### Which of the crystals that contain gallium meets the maximum zone-centre phonon frequency without LO shift requirement

Which of 11 crystals that contain gallium has a maximum zone-centre phonon frequency without LO shift of 325.2 cm⁻¹, within 10.0 cm⁻¹? To answer this, the maximum zone-centre phonon frequency without LO shift is calculated with LDA in VASP for one candidate after another. For each candidate, the bulk modulus has been calculated before. These values are collected in the table below.

<table>
<tr><th>candidate</th><th>bulk modulus (GPa)</th></tr>
<tr><td>GaBi (zinc blende)</td><td>45.74</td></tr>
<tr><td>AlGaSbAs (R3m)</td><td>64.43</td></tr>
<tr><td>Al2Ga2InP5 (Imm2)</td><td>85.53</td></tr>
<tr><td>GaAlN2 (P-4m2)</td><td>206.73</td></tr>
<tr><td>GaIn2P3 (I-4m2)</td><td>76.23</td></tr>
<tr><td>LiGa2Ir (Heusler)</td><td>150.21</td></tr>
<tr><td>LuGaO3 (R3c)</td><td>169.85</td></tr>
<tr><td>Ga3SbAsP (P3m1)</td><td>70.28</td></tr>
<tr><td>Al2Ga2PN3 (Pmm2)</td><td>162.63</td></tr>
<tr><td>Al4GaP5 (Imm2)</td><td>89.69</td></tr>
<tr><td>Li3AlGa2O6 (C2/m)</td><td>149.62</td></tr>
</table>

In earlier results for crystals that contain gallium, the bulk modulus and the maximum zone-centre phonon frequency without LO shift mostly rise together, so that a higher bulk modulus tends to mean a higher maximum zone-centre phonon frequency without LO shift. The candidates are picked with this in mind. A first calculation for LuGaO3 gives a maximum zone-centre phonon frequency without LO shift of 672.1 cm⁻¹. That is too high. A candidate with a lower bulk modulus is needed, so AlGaSbAs (64.43 GPa) comes next and gives 328.8 cm⁻¹. The result lies within the tolerance, which makes this the crystal the search set out to find.